Among 13 crystals that contain tellurium, we look for one with a band gap of 1.48 eV, to within 0.06 eV. Candidates are calculated one after another with HISS in the unnamed plane-wave code. The structures used here come from an earlier relaxation with HSE06. The table below lists the mean atomic mass of every candidate, known beforehand.

```json
[
  {"candidate": "Ag2GeTeS2 (Imm2)", "mean atomic mass (u)": 80.0},
  {"candidate": "Mg2CdHg2Te5 (C222)", "mean atomic mass (u)": 120.0},
  {"candidate": "Mg2CdHgTe4 (P3m1)", "mean atomic mass (u)": 109.0},
  {"candidate": "TeO2 (P2_12_12_1)", "mean atomic mass (u)": 53.2},
  {"candidate": "Pb5Te3Se2 (R-3m)", "mean atomic mass (u)": 157.7},
  {"candidate": "Al3AgP2Te2 (P-4m2)", "mean atomic mass (u)": 63.2},
  {"candidate": "CuAgHgSiTe4 (I-4)", "mean atomic mass (u)": 113.8},
  {"candidate": "Sc2TeS2 (Immm)", "mean atomic mass (u)": 56.3},
  {"candidate": "MgHgTe2 (I-42d)", "mean atomic mass (u)": 120.0},
  {"candidate": "Mg2Cd3Te5 (I-4m2)", "mean atomic mass (u)": 102.4},
  {"candidate": "Al6Ag2As3PTe4 (Fmm2)", "mean atomic mass (u)": 71.5},
  {"candidate": "Mg4CdHg5Te10 (C2)", "mean atomic mass (u)": 124.4},
  {"candidate": "SnPb6Te7 (R-3m)", "mean atomic mass (u)": 161.1}
]
```

Among crystals that contain tellurium, a higher mean atomic mass mostly goes with a smaller band gap, as earlier results show. The search uses this to pick candidates. The calculation for Pb5Te3Se2, the first candidate, gives 1.05 eV. The result is too low. With a lower mean atomic mass of 124.4 u, Mg4CdHg5Te10 is next and gives 1.51 eV. This crystal is the one sought, and the search ends.